# Searching crystals of space group Pm that contain oxygen for a target band gap

We screen 12 crystals of space group Pm that contain oxygen for a band gap of 2.3 eV, with a tolerance of 0.1 eV. Each calculation uses LDA in Quantum ESPRESSO and treats a single candidate. The geometries come from an earlier relaxation with PBE.

For guidance, the known mean atomic mass of each candidate appears below.

```
candidate     mean atomic mass (u)
Mg2AlGaIn2O8                    36
MgZn3O4                         36
Co2Sb2SO                        68
ZrMoO5                          38
Mg3Zn4CdO8                      36
TaVO5                           45
SrCaHf2O4F4                     52
TiTa2WO8                        60
Zn3CuO4                         40
ScZn2Al2InO8                    34
TiTaNb2O8                       45
RbNaH2O2                        24
```

Earlier results for crystals of space group Pm that contain oxygen show that a higher mean atomic mass mostly goes with a smaller band gap. This trend guides the choice of candidates.

We compute ZrMoO5 first and obtain 0.8 eV.

This falls short of the target. The next candidate has a lower mean atomic mass. We choose RbNaH2O2, with 24 u, which yields 2.3 eV.

RbNaH2O2 meets the target with 2.3 eV. The search took two runs.